At what pressure is the minimum direct gap of Al8Sb4AsP3 (R3m) equal to 0.242 eV, within 0.008 eV? We settle this with PBEsol calculations in VASP. In this set of calculations, runs are possible at 0, 1.5, 3 and 4.5 GPa and nowhere in between.

The first run, at 0 GPa, gives 0.336 eV. We started at the edge of the range and landed too high. From here the search can only go one way, so we try 3 GPa. This gives 0.244 eV. That meets the target, so we stop after two runs.